**Crystals that contain germanium selected by effective electron mass**

Among 13 crystals that contain germanium, one with an effective electron mass of 0.28 mₑ within 0.01 mₑ is sought. Candidates are calculated one after another using PBE in VASP. Each candidate's band gap has been determined in earlier calculations. The values are as follows.

```
candidate	structure	band gap (eV)
Zn5Ge3O8	Pm	1.55
ZrGe2O6	C222	4.03
NaAgGeO3	Pmm2	0.44
Si7GeSn2	Cm	0.32
Si3GeO8	P-4m2	4.63
ZrGeO4	P2_1	2.96
Ti2Pt2SiGe	R3m	0.87
Ge2SnTe2S	Cm	0.60
Si7Ge	I-42m	0.52
LiGe2BiO6	P4/mmm	0.52
Sc2GeS4	I-4m2	0.52
ZrSi3Ge2N8	Pm	2.30
SiGe4SnN8	Pm	1.70
```

In earlier work on crystals that contain germanium, crystals with a larger band gap were mostly found to have a larger effective electron mass. The search uses this tendency to select candidates.

Calculated first, ZrGe2O6 has an effective electron mass of 0.89 mₑ. As the result exceeds the target, the next candidate has a smaller band gap. This is Si7GeSn2, at 0.32 eV, which gives 0.26 mₑ. A straight line through the last two results places the target at a band gap of about 0.44 eV. Of the remaining candidates, NaAgGeO3 comes closest (0.44 eV) and gives 0.32 mₑ. The search ended without a match. The results so far and the rule that guided the search place the wanted crystal at a band gap between 0.32 eV and 0.44 eV, but none of the untried candidates lies in that range. The closest result was that of Si7GeSn2, at 0.26 mₑ.